**Matching a target ionisation energy within single layers**

Calculations with HSEsol in VASP 6.6.1 are used, one candidate at a time, to find which of 9 single layers reaches an ionisation energy of 6.06 eV, allowing 0.04 eV. Before these calculations, each structure was relaxed with PBEsol.

For each candidate the band gap is already known from earlier calculations, and these values are collected in the following table.

<table>
<tr><th>candidate</th><th>band gap (eV)</th></tr>
<tr><td>Zr2Hf2TeSe3S4</td><td>0.619</td></tr>
<tr><td>CrCl3</td><td>4.032</td></tr>
<tr><td>InSe</td><td>2.505</td></tr>
<tr><td>PtSnSe4</td><td>1.522</td></tr>
<tr><td>InTe</td><td>2.362</td></tr>
<tr><td>SnO</td><td>3.288</td></tr>
<tr><td>GeO</td><td>3.172</td></tr>
<tr><td>Ga2SeS</td><td>3.062</td></tr>
<tr><td>InS</td><td>2.857</td></tr>
</table>

Within single layers, previous results suggest that a larger band gap usually comes with a higher ionisation energy, so the band gap serves as a guide.

The first candidate is InSe, with a calculated ionisation energy of 6.58 eV.

That is too high, so a crystal with a smaller band gap is chosen next: PtSnSe4, whose band gap is 1.522 eV. It gives 6.08 eV.

The value is close enough to the target of 6.06 eV, so the search ends with this crystal.